The aim is to find, among 14 crystals of space group Cm, one with a longitudinal speed of sound of 6.403 km/s (tolerance 0.200 km/s). Each candidate is calculated in turn with GFN1-xTB in tblite.

The table lists the mean nearest-neighbour distance for each candidate, from previous calculations.

```
candidate    mean nearest-neighbour distance (Å)
Ga6SbAs5                                   2.507
Al7Ga2As6P3                                2.400
Al5InP6                                    2.411
Al2In3AsP4                                 2.440
Al6GaAs6P                                  2.405
AlGa4As4P                                  2.444
SiGe3                                      2.476
B6AsP5                                     1.983
Be6Te5Se                                   2.338
B4PN3                                      1.636
Ga6SbAsP4                                  2.455
AlB5P6                                     2.018
Al4Ga4P7N                                  2.320
Si2GeSn5                                   2.631
```

Previous results for crystals of space group Cm say that a larger mean nearest-neighbour distance mostly means a lower longitudinal speed of sound, at least within this group. The search relies on that.

Starting with Al6GaAs6P, the longitudinal speed of sound comes out as 5.227 km/s. Below target, so the next candidate has a smaller mean nearest-neighbour distance: Al4Ga4P7N at 2.320 Å. It gives 6.244 km/s. This crystal meets the target within the tolerance. Total: two runs.